Among 11 crystals that contain carbon, I looked for one with a Young's modulus of 455 GPa (within 20 GPa), calculating candidates one by one with LDA in VASP 6.6.1. Earlier calculations provide the formation energy for every candidate, as shown in the following table.

```
candidate          formation energy (eV/atom)
SnC (zinc blende)                       0.776
SiC (wurtzite)                         -0.264
ZrC (rock salt)                        -0.933
WC (WC type)                           -0.238
HfAg3C (Pm-3m)                          0.877
Si7PbC8 (P3m1)                          0.070
TiSiC2 (P3m1)                          -0.099
TaMoC2 (P-6m2)                         -0.238
VC (rock salt)                         -0.534
ScHg3C (Pm-3m)                          0.835
Hf3TaC4 (Pm-3m)                        -0.975
```

Earlier results for crystals that contain carbon show that those with a higher formation energy mostly have a lower Young's modulus, and this is used to guide the choice of candidates.

The calculation for ScHg3C, the first candidate, gives 41 GPa. Since the result is below the target, I chose a crystal with a lower formation energy, namely VC (-0.534 eV/atom), which gave 575 GPa. The value is too high. Moving to a higher formation energy, the next candidate was TiSiC2, with -0.099 eV/atom, and it gave 208 GPa. A linear estimate from the last two points places the target near a formation energy of -0.392 eV/atom. The closest remaining candidate is SiC, at -0.264 eV/atom, which yielded 446 GPa. This crystal is therefore the one that was sought.